## A wanted Debye temperature and where to find it among crystals that contain sulfur

Our task is to find, among 12 crystals that contain sulfur, a crystal with a Debye temperature of 155 K, within 6 K. Each candidate is calculated in turn with Stillinger-Weber, using LAMMPS 22 Jul 2025.

For each candidate the mean atomic mass is already known, as the following table shows.

<table>
<tr><th>candidate</th><th>structure</th><th>mean atomic mass (u)</th></tr>
<tr><td>Zn2TeS</td><td>R3m</td><td>72.60</td></tr>
<tr><td>Zn6Te5S</td><td>P31m</td><td>88.53</td></tr>
<tr><td>Hg2SeS</td><td>Cc</td><td>128.05</td></tr>
<tr><td>Hg4TeSe2S</td><td>P3m1</td><td>140.00</td></tr>
<tr><td>ZnHg5SeS5</td><td>P2</td><td>108.97</td></tr>
<tr><td>CdHg2S3</td><td>Cmc2_1</td><td>101.63</td></tr>
<tr><td>Zn5HgS6</td><td>P3m1</td><td>59.99</td></tr>
<tr><td>Cd5TeS4</td><td>R3m</td><td>81.79</td></tr>
<tr><td>Hg6Te3Se2S</td><td>P3m1</td><td>148.03</td></tr>
<tr><td>Zn4TeSeS2</td><td>P3m1</td><td>66.53</td></tr>
<tr><td>Zn3Hg2SeS4</td><td>R3m</td><td>80.45</td></tr>
<tr><td>Cd8Te6SeS</td><td>Pmm2</td><td>110.99</td></tr>
</table>

Since earlier results for crystals that contain sulfur mostly pair a higher mean atomic mass with a lower Debye temperature, we can use the mean atomic mass to steer the search among these candidates. We start with Zn5HgS6, whose Debye temperature comes out as 266 K. As the last result is too high, we pick Cd8Te6SeS, whose mean atomic mass of 110.99 u is higher, and find 206 K. This is too high, so a crystal with a higher mean atomic mass is chosen next: Hg4TeSe2S, with a mean atomic mass of 140.00 u. It gives 159 K. The result lies close enough to the target of 155 K, and this crystal is therefore the one sought.